# Searching crystals that contain tellurium for a target mean nearest-neighbour distance

This memo tracks a search through 13 crystals that contain tellurium for a mean nearest-neighbour distance of 3.1109 Å, within 0.0300 Å. Each candidate is run separately with PET-OMat-S in UPET 0.3.1. The mean atomic mass of each candidate is already known and is listed below.

```
candidate      structure  mean atomic mass (u)
Sn6Te3Se2S          C2/m                 107.1
W2TeO9                Cm                  53.3
Mg3TeC             Pm-3m                  42.5
Mg5CdTe5Se          P31m                  79.2
Sn2TeS            P4/mmm                  99.3
BaSrZr2Te6         P-6m2                 117.3
Zn2TeS              P3m1                  72.6
Nb5Te2S2            C2/m                  87.1
LiGaTe2            I-42d                  83.0
Cd2Hg2TeS3          P3m1                 106.2
Zn4Be2Te2Se3S         Cm                  67.0
Zn4Cd4Te7Se         P3m1                 105.2
Cd2TeSe             C2/m                 107.8
```

Earlier results for crystals that contain tellurium show that a higher mean atomic mass mostly goes with a larger mean nearest-neighbour distance. We use that to guide the choice. The first candidate is Zn4Cd4Te7Se, and its mean nearest-neighbour distance comes out at 2.6760 Å. The result is below target, so a higher mean atomic mass is called for. BaSrZr2Te6 has 117.3 u and comes out at 3.1026 Å. That matches the target of 3.1109 Å, and the search ends with this crystal.